Among 14 crystals that contain copper, which one has a Young's modulus of 44.1 GPa, within 9.0 GPa? We calculate the Young's modulus one candidate at a time with PET-MAD-S 1.6 in UPET 0.3.1. Earlier calculations provide the volume per atom for all of the candidates, collected in this table:

| candidate | volume per atom (Å³) |
|---|---|
| Cu2HgSiTe4 (I-4) | 28.195 |
| Tl5CuSe8 (P-42m) | 29.421 |
| CuAsN2 (I-42d) | 11.004 |
| MgCuHg (Imma) | 17.743 |
| MgCu2PbTe4 (I-4) | 31.001 |
| Hf2AlCu (Heusler) | 17.596 |
| Cu2HgSnTe4 (I-4) | 30.380 |
| Cu2Ir (CdI2 type) | 12.672 |
| Cu5Mo (P6_322) | 12.311 |
| Hf2CuAuSi4 (P-4m2) | 15.874 |
| TiAl4Cu (Cmme) | 15.966 |
| Hf3CuN4 (Pm-3m) | 11.138 |
| Ta2Al5Cu (P4/mmm) | 15.250 |
| Al4CuPt (R-3m) | 16.652 |

Among earlier results for crystals that contain copper, those with a larger volume per atom mostly have a lower Young's modulus, so that is what guides the choice here.

The first calculation is for Al4CuPt, and the result is 125.5 GPa. The value lies above the target. A crystal with a larger volume per atom should help, so MgCuHg (17.743 Å³) is next, giving 73.6 GPa. The result is too high, so a crystal with a larger volume per atom comes next: Cu2HgSiTe4, with a volume per atom of 28.195 Å³. It gives 55.8 GPa. We're above the target, so we pick Cu2HgSnTe4, whose volume per atom of 30.380 Å³ is larger. That gives 45.7 GPa. This is the one we wanted, and the search ends after four runs.